Searching crystals that contain tin for a set minimum direct gap

We searched 10 crystals that contain tin for a minimum direct gap of 2.67 eV within 0.10 eV, running HSE06@PBE in GPAW on one candidate at a time. The structures had been relaxed beforehand with PBEsol.

Each candidate's mean atomic mass, known beforehand, is listed here.

| candidate | structure | mean atomic mass (u) |
|---|---|---|
| SiGeSnO6 | P1 | 35.0 |
| Hf2GeSnO8 | C2/m | 56.4 |
| HfGe2SnO8 | I-4 | 47.5 |
| PtSnS | P2_13 | 115.3 |
| SnO2 | P4_2/nmc | 50.2 |
| Zr2HfSnS8 | I-4 | 61.3 |
| Cs2BaSnI6 | P4/m | 128.3 |
| Sn2Pb4Bi2O13 | Imm2 | 80.6 |
| MgSn3O4 | Pm | 55.6 |
| Zn4SiSnO8 | I-4 | 38.3 |

Earlier results for crystals that contain tin showed that those with a higher mean atomic mass mostly had a smaller minimum direct gap, and this guided the choice.

We started with HfGe2SnO8, which gave 4.21 eV. The result was above the target, so PtSnS came next, at a higher mean atomic mass of 115.3 u. It gave 1.30 eV. The linear estimate pointed to a mean atomic mass of about 83.4 u. Among the remaining candidates, Sn2Pb4Bi2O13 was nearest with 80.6 u, and it gave 2.55 eV. This was too low, so the next candidate had a lower mean atomic mass: Zr2HfSnS8, at 61.3 u. It gave 2.25 eV. The step to Zr2HfSnS8 led away from the target, against expectation, so the mean atomic mass did not tell the whole story. The search continued. To bring the value up, we picked SnO2, with a lower mean atomic mass of 50.2 u, and obtained 2.62 eV. This crystal was the one sought, which ended the search.